A minimum direct gap of 2.7 eV, to within 0.1 eV, is sought among 11 crystals of space group C2. One candidate at a time is calculated with PBEsol in VASP. For each candidate, the formation energy from earlier calculations is given in the table below.

| candidate | formation energy (eV/atom) |
|---|---|
| B3SbO6 | -2.23 |
| Li4SiCS6 | -0.72 |
| ZrSnO4 | -2.26 |
| ZnAu2SiSe2S2 | -0.28 |
| MgZn2CdSi2O8 | -2.22 |
| Al2GaIn2P5 | -0.39 |
| Li4YSbO6 | -2.32 |
| TiSnO4 | -2.19 |
| LaLuTa2O8 | -3.30 |
| Zr2SiGeO8 | -2.77 |
| Ti2GeO6 | -2.59 |

For crystals of space group C2, a smaller minimum direct gap has mostly been found together with a higher formation energy in earlier results, and candidates are chosen on this basis.

1. A first calculation is made for B3SbO6, giving 4.3 eV.
2. As the value lies above the target, Al2GaIn2P5 is selected, having a higher formation energy of -0.39 eV/atom. It gives 1.8 eV.
3. A straight line through the last two results puts the target at a formation energy of about -1.05 eV/atom. Of the remaining candidates, Li4SiCS6 comes nearest (-0.72 eV/atom) and gives 1.5 eV.
4. Contrary to the rule of thumb, the result for Li4SiCS6 moved away from the target. The formation energy is therefore not a sufficient guide, and the search is continued. Since the result is too low, a lower formation energy is required. The candidate TiSnO4 (-2.19 eV/atom) gives 2.3 eV.
5. Too low a value calls for a lower formation energy, and MgZn2CdSi2O8, with -2.22 eV/atom, is calculated next, yielding 2.6 eV.

This is the crystal that was sought, and the search ends after five runs.